## Finding a target longitudinal speed of sound among crystals that contain zirconium

Among 12 crystals that contain zirconium, we want one whose longitudinal speed of sound is 8.997 km/s, within 0.100 km/s. The longitudinal speed of sound is calculated for each candidate in turn, with r2SCAN in VASP. For reference, the known values of mean atomic mass are:

```
candidate              mean atomic mass (u)
Ba2ZrTiO6 (P4mm)                      50.97
Zr2CN (Pmmn)                          52.12
ZrV3C4 (Pm-3m)                        36.51
ZrAl3 (Cu3Au type)                    43.04
ZrNiSn (half-Heusler)                 89.54
ZrTaCN (P4/mmm)                       74.55
Zr2SiN4 (spinel)                      38.08
ZrCo2 (cubic Laves)                   69.70
ZrSe (WC type)                        85.10
SrZrO3 (P4/mbm)                       45.37
ZrRu (CsCl type)                      96.15
Ba2ZrTiO6 (P4/mmm)                    50.97
```

Among crystals that contain zirconium, those with a higher mean atomic mass mostly have a lower longitudinal speed of sound, judging by earlier results. That shapes which candidate we try.

Starting with ZrSe, we get a longitudinal speed of sound of 5.729 km/s. We fell short, so the next pick has a lower mean atomic mass. That is ZrV3C4, with 36.51 u, giving 9.438 km/s. The straight line through the two most recent results hits the target at about 42.29 u in mean atomic mass. Nearest remaining is ZrAl3, at 43.04 u, giving 7.088 km/s. A linear estimate from the last two points lands at about 37.74 u for mean atomic mass. The closest remaining candidate is Zr2SiN4 (38.08 u), which gives 8.984 km/s. This crystal fits the requirement, which wraps up the search after four runs.